Calculations with MACE-MPA-0 (MACE) were used to establish which biaxial strain in the (001) plane brings the density of YSe (rock salt) to 6.094 g/cm³, with a tolerance of 0.020 g/cm³. At -3, -2, -1 and 0 %, and at no other setting, runs could be performed.

The first run, at 0 %, gives 5.785 g/cm³.

So far the result is too low, and stretching a crystal usually lowers its density. The search therefore moves to -2 %, where the value is 5.992 g/cm³.

A straight line through the last two runs reaches the target at about -3.0 %. The nearest available setting is -3 %, which gives 6.100 g/cm³.

This lies within the tolerance, so the search ends here.